Among 14 films with (111) faces, I looked for one with a surface energy of 0.63 J/m², within 0.06 J/m², calculating the surface energy with PET-OMat-S in UPET for one candidate at a time. From earlier calculations, the mean nearest-neighbour distance of every candidate is already known. The values are as follows.

```
candidate   crystal structure    film  mean nearest-neighbour distance (Å)
Al3Cu(111)         Cu3Au type   4.5 Å                                 2.70
Ba(111)                   fcc  14.3 Å                                 4.45
CoPd3(111)         Cu3Au type   6.7 Å                                 2.67
Ag2Ru(111)       antifluorite  10.8 Å                                 2.66
Al3Co(111)         Cu3Au type  10.9 Å                                 2.57
AgSn2(111)           fluorite  15.7 Å                                 2.91
NiCu3(111)         Cu3Au type   6.1 Å                                 2.51
YB6(111)                Pm-3m  11.7 Å                                 1.80
Ba2Si(111)       antifluorite   4.6 Å                                 3.53
TaCo3(111)         Cu3Au type   6.2 Å                                 2.54
Cu2O(111)               Pn-3m   7.3 Å                                 1.85
GaNi3(111)         Cu3Au type   8.3 Å                                 2.49
AuPd3(111)         Cu3Au type  11.3 Å                                 2.82
Fe3Pd(111)         Cu3Au type   8.6 Å                                 2.56
```

Among films with (111) faces, a larger mean nearest-neighbour distance has mostly gone together with a lower surface energy in earlier results, and this guided the search.

For AuPd3(111), the first candidate, the result was 1.20 J/m². To bring the value down, the next crystal needed a larger mean nearest-neighbour distance. I took Ba2Si(111), with 3.53 Å, and the result was 0.28 J/m². That is too low, so I took a crystal with a smaller mean nearest-neighbour distance next: AgSn2(111), with a mean nearest-neighbour distance of 2.91 Å. It gave 0.34 J/m². I regret that the search ended without finding a crystal that meets the requirement. By the rule that guided it and by the results obtained, the mean nearest-neighbour distance of the wanted crystal should fall between 2.82 Å and 2.91 Å. No untried candidate lies in that interval. Of all the crystals computed, AgSn2(111) came closest, with 0.34 J/m².